# Tuning the minimum direct gap of Al3InN4 (P3m1) by biaxial strain in the (0001) plane

At which biaxial strain in the (0001) plane does the minimum direct gap of Al3InN4 (P3m1) equal 2.25 eV, within 0.01 eV? TASK calculations in GPAW are used to answer this. The crystal structures had been relaxed with PBEsol before these calculations. Runs are available at -1.5, -1, -0.5 and 0 % and at no intermediate or further settings.

The run at -1.5 % is the first and gives 2.20 eV.

The first run used a setting at one end of the available range, and the result was too low. Only settings on one side are therefore left, and -1 % was run next. It gave 2.25 eV. With 2.25 eV at -1 %, the target is met after two runs.